How the pressure sets the minimum optical phonon frequency of Al2O3 (R-3c)

Our aim is a minimum optical phonon frequency of 257 cm⁻¹ for Al2O3 (R-3c), within 2 cm⁻¹, by choosing the pressure. We find the right setting through rigid-ion Morse calculations done with LAMMPS. Only the following settings can be computed: 0, 5, 10 and 15 GPa.

A first run at 5 GPa gives a value of 269 cm⁻¹. This is too high, and a single run does not tell us which way to go, so we make a second run at 10 GPa. It gives 280 cm⁻¹. Fitting a straight line to the last two points, we expect the target at roughly -0.5 GPa. The closest available choice, 0 GPa, yields 257 cm⁻¹. This value is close enough to the target, so the search is finished.